The question is at which biaxial strain in the (0001) plane the c-axis lattice thermal conductivity at 300 K of AlInAsP (P3m1) reaches 24.2 W/(m K), within 0.2 W/(m K). I answer it with PBEsol calculations in VASP 6.6.1. My calculations are restricted to the settings -1.2, 0, +1.2 and +2.4 %, so I cannot evaluate any value in between.

Run 1 is at -1.2 %. It gives 27.9 W/(m K). I began at the extreme setting of the range. That result was above the target, which leaves only the settings on one side. With +1.2 % I get 25.4 W/(m K). From a straight line through the last two results, I expect the target near +2.4 %. At +2.4 %, the nearest setting I can use, the result is 24.2 W/(m K). This is close enough to 24.2 W/(m K), so no further run is needed.